At what thickness of a film with (101) faces does the mean nearest-neighbour distance of SiO2 (rutile) reach 1.7113 Å, within 0.0010 Å? Calculations with BKS in LAMMPS answer this. Calculations can be run at 4.5, 6.8, 9 and 11.3 Å and at no other settings.

The first run, at 9 Å, gives 1.7146 Å.

This is too high. One run does not show which way to go, so a second run is made at 6.8 Å. It gives 1.7114 Å.

The result meets the target within the tolerance. No further runs are needed.